Let us find the biaxial strain in the (100) plane at which Ni3IrSi4 (Pm) reaches an in-plane stress of 4.277 GPa, to within 0.500 GPa. We try settings one at a time, calculating each with MACE 0.3.16 at the MACE-MPA-0 level. For this exercise, a calculation can be done at -2, -1, +1 and +2 %, but not in between or beyond these values.

Our first try is at +1 %, and it comes out at 2.291 GPa.

The current value is too low, and more stretching needs more tensile stress. Both together point to +2 % as the next setting. Running it gives 4.452 GPa.

That is close enough to the target of 4.277 GPa, and we can stop.